Screening crystals of three elements for a target band gap

We look for a crystal among 16 crystals of three elements whose band gap is 4.68 eV, to within 0.20 eV. Each candidate is calculated in turn with mBEEF, using VASP. For each candidate, the mean nearest-neighbour distance is already known from previous calculations. The values are:

\begin{tabular}{lrr}
\hline
candidate & structure & mean nearest-neighbour distance (Å) \\
\hline
CdSiO3 & R-3c & 1.9015 \\
TiSiO4 & I-4 & 1.6417 \\
SrSnO3 & cubic perovskite & 2.2061 \\
CdSiSb2 & I-42d & 2.6446 \\
Hf3TiN4 & P4/mmm & 2.1779 \\
LiNbO3 & R3c & 1.8922 \\
GdGaO3 & cubic perovskite & 2.0677 \\
GaAlAs2 & R3m & 2.4541 \\
BaNbO3 & cubic perovskite & 2.2187 \\
MnNi4Ge3 & Im-3m & 2.5025 \\
InAu6Sb & Pmm2 & 2.8641 \\
AlAgS2 & P6\_3/mmc & 2.3713 \\
Zr2CN & P4/mmm & 2.3148 \\
Zr3SnO8 & I-42m & 2.0345 \\
Al3NiAg2 & P4/mmm & 2.6168 \\
BaScO3 & cubic perovskite & 2.2789 \\
\hline
\end{tabular}

In earlier results for crystals of three elements, crystals with a larger mean nearest-neighbour distance were mostly found to have a smaller band gap. This is taken into account when selecting the next candidate.

A first calculation, for SrSnO3, yields 1.98 eV. To bring the value up, we go to a smaller mean nearest-neighbour distance. The candidate TiSiO4, at 1.6417 Å, gives 4.64 eV. This crystal is the one sought, and the search ends with two runs in total.